I look among 12 crystals with the antifluorite structure for one with a mean nearest-neighbour distance of 2.9493 Å, within 0.0400 Å. Each candidate is calculated separately with CHGNet 0.3.0 in the chgnet package.

For each candidate I already have the mean atomic mass, shown in the table below.

| candidate | mean atomic mass (u) |
|---|---|
| Rb2Te | 99.5 |
| Li2O | 10.0 |
| Mg2Sn | 55.8 |
| Mg2Pd | 51.7 |
| Mg2Si | 25.6 |
| Ga2Au | 112.1 |
| Li2Te | 47.2 |
| Li2Se | 31.0 |
| Mg2Cu | 37.4 |
| Na2Se | 41.7 |
| Rb2Se | 83.3 |
| Li2S | 15.3 |

I choose the candidates using a trend from earlier results: among crystals with the antifluorite structure, the mean nearest-neighbour distance is mostly larger where the mean atomic mass is higher.

Starting with Li2S, I find 2.4686 Å.

Since the value is too low, I move to Li2Te, whose mean atomic mass is higher at 47.2 u. The result is 2.8163 Å.

From a linear estimate through the last two results, I expect the target near a mean atomic mass of 59.4 u. The closest remaining candidate is Mg2Sn, at 55.8 u. It yields 2.9502 Å.

This is the crystal I was looking for, so the search ends after three runs.